Among crystals of four elements, one crystal with the wanted shear modulus

Among 8 crystals of four elements, a crystal is sought whose shear modulus is 12 GPa, within 2 GPa. Each candidate is calculated in turn with SevenNet-l3i5+D3(BJ), using SevenNet 0.13.0.

From earlier calculations, the candidates have the following values of formation energy.

| candidate | formation energy (eV/atom) |
|---|---|
| AlInCu2O4 (P-3m1) | −1.53 |
| AuAsP2S7 (C2) | −0.17 |
| LaSc2AlO6 (R3) | −3.43 |
| HfSn2Se4S2 (Cm) | −0.75 |
| Li2MgSb2O7 (I4/mmm) | −1.74 |
| ZrHfI4Cl4 (P2) | −1.57 |
| Al2In3As3P2 (R3m) | −0.29 |
| Al4TeSeS2 (P3m1) | −0.65 |

Within crystals of four elements, earlier data show that crystals with a higher formation energy mostly have a lower shear modulus. This is used to direct the search.

1. First, LaSc2AlO6 is calculated, giving 79 GPa.
2. As the value is above the target, HfSn2Se4S2 is tried next, having a higher formation energy (−0.75 eV/atom). It yields 17 GPa.
3. A linear estimate places the target at a formation energy of about −0.53 eV/atom. Among the remaining candidates, Al4TeSeS2 is nearest with −0.65 eV/atom, and its result is 12 GPa.

This crystal fulfils the requirement. No further candidates are examined.